We want the pressure that brings the minimum direct gap of HfSi2GeO8 (Pmmm) to 2.40 eV, to within 0.01 eV. Calculations with r2SCAN in VASP 6.6.1 are used to find it. In this workflow the setting can take the values 0, 5, 10 and 20 GPa and nothing in between.

Our first setting is 0 GPa. The result is 2.34 eV. The first run used the setting at one end of the available range, and its result was too low. That leaves only the settings on one side, so the workflow moves on to 10 GPa, which gives 2.45 eV. From a straight line through the last two points, the target should lie near 5.5 GPa. The nearest setting we can use is 5 GPa, and it gives 2.40 eV. This meets the target within the tolerance, and the search is complete after three runs.